### Which of the lead-doped crystals has the wanted substitution energy

We want a crystal with a substitution energy of 5.30 eV, to within 0.30 eV, from a list of 14 lead-doped crystals. The calculations, with PET-OMat-S in UPET, go one candidate at a time. Here is the distance to the site's neighbours for each candidate, as found in earlier calculations.

```
candidate     crystal structure                                                             defect  mean distance to neighbours (Å)
Al3GaSb4                    R3m                                         Pb-doped, cell of 32 atoms                            2.935
Al3Rh2Ru                 P4/mmm                                         Pb-doped, cell of 24 atoms                            2.698
HfSiS                    P4/nmm  Pb-doped, −1% biaxial strain in the (001) plane, cell of 24 atoms                            2.881
AlInCu2O4                 P-3m1                                         Pb-doped, cell of 32 atoms                            2.342
Sc2O3                      C2/m                                         Pb-doped, cell of 30 atoms                            2.333
AlGaIn2As2P2               Fmm2                                         Pb-doped, cell of 32 atoms                            2.724
AlNi                  CsCl type                                         Pb-doped, cell of 32 atoms                            2.633
Al5GaN6                    P31m                                         Pb-doped, cell of 36 atoms                            2.163
Al3Ga2InAs6                  Pm                                         Pb-doped, cell of 24 atoms                            2.768
LiPd3                Cu3Au type                                         Pb-doped, cell of 32 atoms                            2.838
LaYAl2O6                    R32                                         Pb-doped, cell of 40 atoms                            2.196
Sc3In2N5                   C2/m                                         Pb-doped, cell of 30 atoms                            2.408
Mg2CuAgAs2                P-4m2                                         Pb-doped, cell of 24 atoms                            2.914
BaRh2As2                 I4/mmm                                         Pb-doped, cell of 25 atoms                            2.731
```

In earlier results for lead-doped crystals, the distance to the site's neighbours and the substitution energy have mostly moved in opposite directions, so that a larger distance to the site's neighbours meant a lower substitution energy. The search follows this trend.

Starting with Pb-doped Sc3In2N5, we find a substitution energy of 2.18 eV. The last result lies below the target, which calls for a smaller distance to the site's neighbours. The candidate Pb-doped Al5GaN6, at 2.163 Å, yields 6.30 eV. A linear estimate from the two latest results suggests a distance to the site's neighbours of roughly 2.222 Å. Among those not yet tried, Pb-doped LaYAl2O6 is nearest, with 2.196 Å. Its result is 8.38 eV. Against expectation, the result for Pb-doped LaYAl2O6 is further from the target than before. The distance to the site's neighbours is only part of the story, and the search proceeds. To bring the value down toward the target, we take Pb-doped AlInCu2O4, with a larger distance to the site's neighbours of 2.342 Å. Its result is 5.32 eV. That result lies within the tolerance, which makes this crystal the one being sought. The search ends after four runs.